### A wanted maximum zone-centre phonon frequency without LO shift among crystals of space group P-3m1: work so far

I have 11 crystals of space group P-3m1 to choose from, and I want one with a maximum zone-centre phonon frequency without LO shift of 294.26 cm⁻¹ within 10.00 cm⁻¹. I compute the maximum zone-centre phonon frequency without LO shift for one candidate at a time, with PBEsol in GPAW.

Before choosing, I collected the bulk modulus of each candidate from earlier calculations, as shown in the following table.

```
candidate,bulk modulus (GPa)
KAgCl2,34
Ca3SeO2,84
LaLuO3,139
Li2CuBr3,38
ScAl2InO6,204
CaMg2P2,60
MnZnSe2,70
KTlBr2,18
Sr3SeO2,70
Ba2SnS3,51
Pb6SeS5,58
```

For crystals of space group P-3m1, the maximum zone-centre phonon frequency without LO shift is mostly higher where the bulk modulus is higher, according to earlier results. This guided my choice. I started with Li2CuBr3. Its maximum zone-centre phonon frequency without LO shift comes out as 356.11 cm⁻¹. Since the result is too high, I moved to KTlBr2, whose bulk modulus is lower at 18 GPa. The result is 126.56 cm⁻¹. A straight line through the last two results puts the target at a bulk modulus of about 33 GPa. Of the remaining candidates, KAgCl2 comes nearest (34 GPa), and it gives 184.13 cm⁻¹. The search ends here without a match. Going by my results and the rule that guided the search, the wanted crystal should have a bulk modulus from 34 GPa to 38 GPa. None of the untried candidates lies in that interval. The nearest I came was 356.11 cm⁻¹, for Li2CuBr3.